Which of 14 crystals of space group P4/mmm that contain lead reaches a Young's modulus of 59.5 GPa within 8.0 GPa? We answer this by calculating each candidate in turn with PBE in CP2K 2026.2. Earlier calculations give the formation energy of each candidate, as the table lists.

```
candidate	formation energy (eV/atom)
ZrTiPb2O6	-2.36
Li2AlPb	-0.13
HfNbPb2O6	-2.27
BaPbO2	-1.74
Y6SnPb	-0.35
Cs2SnPbCl6	-1.55
Li2InPb	-0.27
YPbPS	-1.08
HfTiPb2O6	-2.43
CsPbI2Cl	-1.31
Sr2TiPbO6	-2.31
ZrPbSeO2	-1.85
ZrHfPb2O6	-2.53
CsPbICl2	-1.44
```

Earlier results for crystals of space group P4/mmm that contain lead show that those with a higher formation energy mostly have a lower Young's modulus. This guides the choice of candidates.

The first candidate is ZrHfPb2O6, and its Young's modulus comes out as 215.4 GPa. Too high. The next candidate, YPbPS, has a higher formation energy (-1.08 eV/atom) and yields 106.3 GPa. From a linear estimate, the target lies at a formation energy of about -0.46 eV/atom. Among the candidates left, Y6SnPb is closest with -0.35 eV/atom, giving 60.4 GPa. This crystal meets 59.5 GPa, and the search concludes.